Search among crystals that contain oxygen for a target refractive index at 589 nm with excitons

Goal: find among 11 crystals that contain oxygen a crystal whose refractive index at 589 nm with excitons is 2.33, within 0.04. Each candidate was calculated separately with G0W0+BSE in VASP. Structure relaxation had been done in advance, with HSE06. Each candidate's mean atomic mass was available before the search:

```
candidate,mean atomic mass (u)
TiSiO4 (F-43m),23.3
NbTlO4 (P2/c),60.2
LiTaO3 (R3c),47.2
SiO2 (I-42d),20.0
NbBiO4 (P2/c),61.0
Ba2HfTiO6 (P4/mmm),59.7
Sr2HfTiO6 (P4/mmm),49.8
Ca2PbO4 (I4/mmm),50.2
Mg2SiGeO6 (C2/m),24.5
Zr2HfTiO8 (Cmm2),44.7
CuScO2 (R-3m),35.1
```

For crystals that contain oxygen, earlier results indicated that the refractive index at 589 nm with excitons is mostly higher where the mean atomic mass is higher. The choice was guided by this.

We started with Ca2PbO4, which gave 2.24. The value was below the target. We moved to a higher mean atomic mass and took Ba2HfTiO6 (59.7 u), which gave 2.32. It was within the tolerance, so this crystal was the one sought and the search stopped.